# Finding the share of V replaced by Ta that gives TiV3O8 (P2/m) a chosen lattice parameter a

For TiV3O8 (P2/m), we look for the share of V replaced by Ta at which the lattice parameter a comes to 4.6227 Å, within 0.0100 Å. Each run is a calculation with PBEsol in VASP. Calculations are available only at the following settings: 0, 33.3, 66.7 and 100 %.

We start at 100 % and obtain 4.8373 Å. Since the first run already sat at one end of the range of settings and its value was too high, the remaining candidates all lie on one side of it. Of these, 33.3 % comes next, and it gives 4.6171 Å. This is within the tolerance of the target, so the search ends here. An interpolation between the runs places a value of exactly 4.6227 Å at roughly 35.0 %.